At what pressure does the change in volume per atom of MgCd2SnO4 (P4mm) reach -12.68 %, within 0.40 %? Calculations with PBE in GPAW were used to find out. Calculations are available only at the following settings: 2.5, 5, 7.5 and 10 GPa.

At 5 GPa, the starting point, the result is -10.01 %. Too high so far, and one point is not enough to choose a direction. The second run, at 7.5 GPa, gives -12.82 %. The search is finished: the result lies within the tolerance, reached in two runs. Interpolation between the runs gives about 7.38 GPa as the setting for exactly -12.68 %.